Among 14 point defects in crystals that contain carbon, I looked for a maximum gap near the Fermi level of 2.07 eV to within 0.05 eV, calculating one candidate at a time with GFN1-xTB in tblite. For each candidate, the distance to the site's neighbours is known from earlier calculations. Here are the values.

| candidate | crystal structure | defect | mean distance to neighbours (Å) |
|---|---|---|---|
| TiSi4C5 | R3m | P-doped, cell of 40 atoms | 1.8835 |
| SiGe2C3 | Cm | Sb-doped, cell of 36 atoms | 2.3263 |
| SiC | P6_3mc | 25% N, −1.5% biaxial strain in the (0001) plane | 1.9574 |
| HfSi5C6 | Pm | N-doped, cell of 24 atoms | 1.9861 |
| C | Ia-3 | Sn-doped, cell of 32 atoms | 1.9380 |
| Si7SnC8 | Cm | Sb-doped, cell of 32 atoms | 2.1277 |
| Si4GeC5 | P3m1 | Al-doped, cell of 40 atoms | 2.0725 |
| Ge3C5 | P-43m | B-doped, cell of 64 atoms | 1.7538 |
| Si6SnC7 | R3m | 4.76% N | 1.9516 |
| Si4SnC5 | P3m1 | Bi-doped, cell of 40 atoms | 2.2235 |
| GeC | P6_3mc | Bi-doped, −2% biaxial strain in the (0001) plane, cell of 32 atoms | 2.2479 |
| Si3PbC4 | P3m1 | Ta-doped, cell of 32 atoms | 2.1381 |
| Si5PbC6 | P3m1 | P-doped, cell of 36 atoms | 2.2364 |
| Si5SnC6 | Cm | Bi-doped, cell of 48 atoms | 2.1965 |

Earlier results for point defects in crystals that contain carbon show that those with a larger distance to the site's neighbours mostly have a smaller maximum gap near the Fermi level, and I used this to guide my choice. The first candidate is Sb-doped SiGe2C3, and its maximum gap near the Fermi level comes out as 0.56 eV. The value is too low, so the next candidate has a smaller distance to the site's neighbours: Sn-doped C, at 1.9380 Å, giving 2.05 eV. This crystal fits the target of 2.07 eV, and I stopped there after two runs.